We have 12 crystals that contain oxygen and want the one whose effective electron mass is 0.768 mₑ, give or take 0.020 mₑ. Each candidate is calculated separately with PBEsol in FLEUR MaX-R8.1. Before these calculations, the structures had been relaxed with a different method, r2SCAN. Earlier calculations give the following band gaps for the candidates:

| candidate | band gap (eV) |
|---|---|
| HfSnO3 (cubic perovskite) | 1.7 |
| YGaO3 (Pnma) | 4.0 |
| BaSrPb2O6 (Imm2) | 0.3 |
| TlSbO3 (R-3) | 2.6 |
| BaTiSO2 (P4/mmm) | 0.6 |
| BaCaTi2O6 (P4/mmm) | 1.8 |
| HfGeO4 (P-4m2) | 1.2 |
| Ca6Si2SO (C2/m) | 0.6 |
| BaTiO3 (cubic perovskite) | 1.8 |
| KBaHfNbO6 (F-43m) | 2.4 |
| MgZnIn4O8 (F-43m) | 1.6 |
| Ba2TaAlO6 (Fm-3m) | 3.6 |

Looking at earlier results for crystals that contain oxygen, the ones with a larger band gap mostly show a larger effective electron mass, so the band gap serves as a guide in the choice.

1. For BaTiO3, the first one tried, the effective electron mass is 0.580 mₑ.
2. To bring the value up, the next candidate needs a larger band gap. That is TlSbO3, with 2.6 eV, which gives 0.760 mₑ.

So this crystal is the one, found after two runs.